At which biaxial strain in the (0001) plane does the volume per atom of TaMoSe4 (P-6m2) come to 19.785 Å³, within 0.040 Å³? Calculations with PBE+D3(BJ) in VASP 6.6.1 answer this. Only the settings -2.25, -1.5, -0.75 and 0 % can be used for the calculations.

Starting at 0 %, the calculation gives 20.544 Å³. So far the result is too high. It is known that stretching a crystal usually gives it more volume, and this points to −1.5 % as the next setting. That run gives 20.034 Å³. A straight line through the last two runs reaches the target at about −2.23 %. The nearest available setting is −2.25 %, which gives 19.784 Å³. The value falls within the tolerance of the target, which completes the search in three runs.

The following table gives each run in turn, in the same order as the calculations were done.

| strain (%) | volume per atom (Å³) |
|---|---|
| 0 | 20.544 |
| −1.5 | 20.034 |
| −2.25 | 19.784 |